### Screening films with (0001) faces by maximum atomic spin moment

The task is to find which of 9 films with (0001) faces has a maximum atomic spin moment of 7.1 μB, within 0.2 μB. We calculate the maximum atomic spin moment for one candidate at a time with PBE in VASP 6.6.1. We start from the mean nearest-neighbour distance of each candidate, which earlier calculations provide. The table shows the values.

| candidate | crystal structure | film | mean nearest-neighbour distance (Å) |
|---|---|---|---|
| VSi2(0001) | P6_422 | 8.5 Å | 2.48 |
| Co2Ag(0001) | – | 7 Å, Co at the surface | 2.72 |
| Co5Rh2(0001) | – | 14 Å, Rh at the surface | 2.48 |
| Fe2Ni9Pt(0001) | P-3m1 | 18.6 Å | 2.50 |
| Gd(0001) | hcp | 8.7 Å | 3.53 |
| Co(0001) | hcp | 10.1 Å | 2.44 |
| EuCd2As2(0001) | P-3m1 | 7.3 Å | 2.77 |
| Co3Ir(0001) | P6_3/mmc | 6.2 Å | 2.50 |
| Mn3Sn(0001) | P6_3/mmc | 6.5 Å | 2.70 |

We can use a trend from earlier results here. For films with (0001) faces, those with a larger mean nearest-neighbour distance mostly also have a larger maximum atomic spin moment.

Our first candidate, Co5Rh2(0001), gives a maximum atomic spin moment of 1.8 μB. Since the result is too low, the next candidate should have a larger mean nearest-neighbour distance. We take Gd(0001) (3.53 Å) and get 7.0 μB. This is the crystal we were looking for, so the search stops here.